## Search over thickness of a film with (100) faces for a target mean nearest-neighbour distance in FeMoAs2 (Pmn2_1)

At which thickness of a film with (100) faces does the mean nearest-neighbour distance of FeMoAs2 (Pmn2_1) come to 2.3362 Å, within 0.0040 Å? Calculations with PET-OMat-S in UPET 0.3.1 are used to answer this. Only the settings 5, 6.7, 8.4 and 10 Å were available for the runs.

The search begins at 10 Å, with a result of 2.4234 Å.

Starting at the edge of the range produced a result that was too high. The search therefore continues on the one remaining side with 8.4 Å, for which the calculation gives 2.4171 Å.

The last step went the right way but not far enough, so the next run is at 6.7 Å, further on. It gives 2.4026 Å.

Further along in the same direction, the run at 5 Å gives 2.3349 Å.

That result lies close enough to 2.3362 Å, so no further run is needed.

The complete set of runs, in the order in which they were made, is given in the table below.

```
thickness (Å)	mean nearest-neighbour distance (Å)
10	2.4234
8.4	2.4171
6.7	2.4026
5	2.3349
```